Biaxial strain in the (0001) plane as a means of setting the band gap of YSc2In2N5 (R3m)

For YSc2In2N5 (R3m), we seek the biaxial strain in the (0001) plane that yields a band gap of 1.243 eV to within 0.006 eV, by means of PBEsol calculations in VASP 6.6.1. The search is restricted to the discrete settings -1, 0, +1 and +2 %.

A first run is performed at -1 % and gives 1.057 eV. The starting setting lay at the end of the available range and produced a value that was too low. Only settings on one side are thus admissible, and +1 %, tested next, gives 1.225 eV.

The last step went the right way but stopped short of the target, so +2 % is tried next, returning 1.254 eV. Although the results for the adjacent settings +1 % and +2 % enclose the target of 1.243 eV, neither is sufficiently close. The search therefore ends without a match, the best result being 1.254 eV for +2 %. Interpolating linearly gives an estimate of roughly +1.6 %.